# Tuning the mean nearest-neighbour distance of BaSrPt10 (P6/mmm) by biaxial strain in the (0001) plane

Aim: find the biaxial strain in the (0001) plane at which BaSrPt10 (P6/mmm) has a mean nearest-neighbour distance of 2.7877 Å, within 0.0004 Å. The runs use PBE in Quantum ESPRESSO 7.5. Runs can only be done at -2, -1, 0, +1 and +2 %. Nothing in between is available.

We begin at 0 %, which gives 2.7894 Å. Because stretching a crystal usually moves its atoms apart, and the current value is too high, −2 % is the setting to try next. It gives 2.7855 Å.

The last two runs, joined by a straight line, point to roughly −0.9 %. Running at −1 %, the nearest available, gives 2.7874 Å. That is near enough to 2.7877 Å. Search finished after three runs.